# Finding the right strain along [0001] under uniaxial stress for the density of LuF3 (P-3c1)

This search looks for the strain along [0001] under uniaxial stress that gives LuF3 (P-3c1) a density of 8.698 g/cm³, within 0.009 g/cm³. Each run is a calculation with MACE-MPA-0 in MACE 0.3.16. The calculations could be run only at 0, +1.2, +2.4 and +3.6 %.

The first run, at 0 %, gives 8.768 g/cm³. A known effect guides the next step: stretching a crystal usually lowers its density. The value so far is too high. So the search moves to +1.2 %. That run gives 8.723 g/cm³. Following a straight line through the last two points leads to about +1.9 %. The nearest setting on offer is +2.4 %, and it yields 8.678 g/cm³. The search ends without a match. Settings +1.2 % and +2.4 % are neighbours, and the target of 8.698 g/cm³ lies between their results. Neither result is within the tolerance, though. The closer of the two is +2.4 %, at 8.678 g/cm³. A straight line between them would reach the target at about +1.9 %.

The runs are gathered in the table that follows. Their order matches the order in which they were made.

```
strain (%),density (g/cm³)
0,8.768
1.2,8.723
2.4,8.678
```